Which share of S replaced by Se gives Li3PS4 (I-42m) the right lattice parameter c

At which share of S replaced by Se does Li3PS4 (I-42m) reach a lattice parameter c of 10.590 Å, within 0.020 Å? We answer that by running PBE calculations in GPAW 26.7.0. We can only run it at 0, 25, 50, 75 and 100 %, so those are the settings to pick from.

Our first run is at 75 %, and it comes out at 10.486 Å. The value is below the target, but one run doesn't tell us which way to move. At 25 % we get 10.302 Å.

The last change went the wrong way. On the other side, at 100 %, we get 10.598 Å. So we're within the tolerance, and that ends the search.